We seek the strain along [11-20] under uniaxial stress at which the volume per atom of Sc3AlN4 (R-3m) comes to 10.74 Å³, within 0.01 Å³. Each run is a calculation with PBE in VASP 6.6.1. Calculations can be run only at the settings -1.5, -1, -0.5 and 0 %.

A first calculation at 0 % gives 10.77 Å³.

At this stage the value is too high. Because stretching a crystal usually gives it more volume, the search moves to −0.5 %. The result is 10.74 Å³. The result falls within the tolerance around the target. The search is complete after two runs.